Searching aluminium vacancies for a chosen defect formation energy

To find which of 14 aluminium vacancies reached a defect formation energy of 8.9 eV, within 0.4 eV, candidates were calculated singly with PBEsol in VASP. Previous calculations supplied the starting point, namely the outward shift of the neighbours of each candidate, listed here.

```
candidate    crystal structure                                                                               defect  mean outward shift of neighbours (Å)
Al4CuRu                   I422                                                         Al vacancy, cell of 23 atoms                                   0.0
AlPt                     P2_13                                                         Al vacancy, cell of 31 atoms                                   0.0
Al3BN4                   P-42m  Al vacancy (site 1 of 2), +2.4% biaxial strain in the (001) plane, cell of 31 atoms                                   0.2
TaNbAl6                   C2/m                           Al vacancy (next to 8 Al, 1 Nb and 3 Ta), cell of 23 atoms                                  -0.1
AlTlF4                  I4/mcm                                                         Al vacancy, cell of 23 atoms                                   0.2
Al3Ga2InN6                P3m1                                           Al vacancy (site 3 of 3), cell of 35 atoms                                   0.3
Al2GaN3                     Cm                                           Al vacancy (site 4 of 4), cell of 35 atoms                                   0.2
Al7Te10                    R32                                           Al vacancy (site 1 of 3), cell of 33 atoms                                  -0.2
GaAl3As4                   R3m   Al vacancy (site 3 of 3), −2% biaxial strain in the (0001) plane, cell of 31 atoms                                  -0.2
ScAl2InO6                   R3                                           Al vacancy (site 1 of 2), cell of 39 atoms                                   0.2
MgAl2C2                  P-3m1                                                         Al vacancy, cell of 29 atoms                                   0.1
AlNi6Bi                 P4/mmm                                                         Al vacancy, cell of 31 atoms                                   0.0
Al4GaInN6                 P3m1                                           Al vacancy (site 2 of 4), cell of 35 atoms                                   0.2
Al3In3Sb5As                 Pm                                          Al vacancy (next to 4 Sb), cell of 23 atoms                                  -0.3
```

Earlier results for aluminium vacancies showed that those with a larger outward shift of the neighbours mostly had a higher defect formation energy, and this guided the choice.

The calculation for the Al vacancy in GaAl3As4, the first candidate, gave 3.6 eV. Since the value was below the target, the Al vacancy in Al4CuRu was tried next, with a larger outward shift of the neighbours of 0.0 Å. The result was 1.8 eV. The result for the Al vacancy in Al4CuRu moved away from the target, against the rule of thumb, so the outward shift of the neighbours was not all that counted. The search went on. With the result too low, the next pick was the Al vacancy in Al3Ga2InN6, whose outward shift of the neighbours was larger at 0.3 Å. It gave 9.0 eV. The match was close enough to 8.9 eV, and the search among the crystals ended with this one.